Screening crystals that contain bismuth for a prescribed band gap

A crystal with a band gap of 1.28 eV within 0.06 eV is sought among 12 crystals that contain bismuth. The calculations, performed one candidate at a time, employ r2SCAN+rVV10 in VASP. All calculations were performed on structures previously relaxed at the rev-vdW-DF2 level. For every candidate, the mean atomic mass is available beforehand and is summarized in the table.

| candidate | structure | mean atomic mass (u) |
|---|---|---|
| TaPb2BiO6 | Pmm2 | 90 |
| SnBiSbSe4 | R3m | 109 |
| Bi2PCl | P3m1 | 121 |
| MnBiO3 | C2/m | 62 |
| Bi2SO2 | R3m | 96 |
| WBiI | P-6m2 | 173 |
| Ba2TaBiO6 | Pmm2 | 76 |
| GeBiSbTe4 | C2/m | 131 |
| WBiF | P-6m2 | 137 |
| MnBiTe3 | C2/m | 129 |
| ScGeBiTe4 | R3m | 120 |
| AgBiS2 | P3m1 | 95 |

The choice of the next candidate is informed by earlier results for crystals that contain bismuth, in which the band gap tends to be smaller where the mean atomic mass is higher.

The initial candidate, ScGeBiTe4, returns a band gap of 0.83 eV.

The result being too low, the search proceeds to Bi2SO2, whose mean atomic mass of 96 u is lower. It returns 1.31 eV.

This identifies the crystal sought, and no further candidates need to be examined.